Finding the strain along [1-100] under uniaxial stress that gives W2TeS3 (P3m1) a chosen minimum direct gap

At which strain along [1-100] under uniaxial stress does the minimum direct gap of W2TeS3 (P3m1) reach 1.030 eV, within 0.006 eV? Calculations with LDA in SIESTA answer this. Structure relaxation was done earlier, with rev-vdW-DF2. Calculations are available only at -1, -0.5, 0, +0.5 and +1 %.

The first run, at −1 %, gives 1.094 eV. A result that is too high at an extreme setting leaves settings on one side only. The search therefore continued with 0 %. This run gave 1.029 eV. The value is within the tolerance of the target, so the search stopped. Exactly 1.030 eV would lie at about −0.015 %, interpolated between the runs.